**Finding the pressure that sets the minimum direct gap of MgHgS2 (P-4m2)**

Calculations with PBEsol in GPAW 26.7.0 are used to locate the pressure at which the minimum direct gap of MgHgS2 (P-4m2) equals 1.199 eV to within 0.007 eV. Runs are available only at 0, 1, 2 and 4 GPa.

A first calculation at 0 GPa yields 1.119 eV.

The starting run, at the edge of the range, returned a value below the target. This leaves settings on a single side. The run with 2 GPa follows and yields 1.196 eV. The search is complete after two runs, since this value is within the tolerance.